Using GPAW 26.7.0 and PBEsol, we sought the pressure at which the density of In2CuPS2 (I-4m2) comes to 5.177 g/cm³, with a tolerance of 0.020 g/cm³. Runs are available only at 0, 1.5, 3, 4.5 and 6 GPa.

A first calculation at 0 GPa yields 4.822 g/cm³. 1.5 GPa is run next, because the value is too low and pressure raises the density. It gives 4.918 g/cm³. A straight line through the last two runs reaches the target near 5.5 GPa. The nearest available setting, 6 GPa, gives 5.173 g/cm³. The result is within tolerance, which ends the search after three runs.

The runs described above, in sequence:

\begin{tabular}{lr}
\hline
pressure (GPa) & density (g/cm³) \\
\hline
0 & 4.822 \\
1.5 & 4.918 \\
6 & 5.173 \\
\hline
\end{tabular}